The task is to determine at which pressure the change in volume per atom of AlGa5Sb6 (P3m1) comes to -7.9 % within 0.3 %. Each run is a PBE calculation in VASP. Runs are available only at 1.5, 3, 4.5 and 6 GPa, and no intermediate settings may be used.

Our first run is made at 1.5 GPa, and it gives -3.3 %. The value from the first run, made at an extreme setting, is too high. Because no setting lies further out on that side, the search must turn toward the others, and the next run, with 3 GPa, gives -5.8 %.

From a linear estimate through the last two runs, the target should lie near 4.3 GPa. The closest setting on offer is 4.5 GPa, which gives -8.0 %. The result lies within the tolerance, and the search for -7.9 % is complete after three runs.